The question here is which share of W replaced by Nb gives WSeS (single layer) a lattice parameter b of 5.83 Å, within 0.01 Å. We calculate the lattice parameter b with PBEsol, using GPAW. The calculations are possible at 0, 25, 50, 75 and 100 % and at no other setting.

The first run, at 25 %, gives 5.62 Å. The result falls short of the target. To find the direction, we need a second run, and at 50 % it gives 5.70 Å.

A linear estimate from the last two points puts the target at about 91 %. The closest setting available is 100 %, and it yields 5.83 Å. Since the value is within the tolerance, the search ends.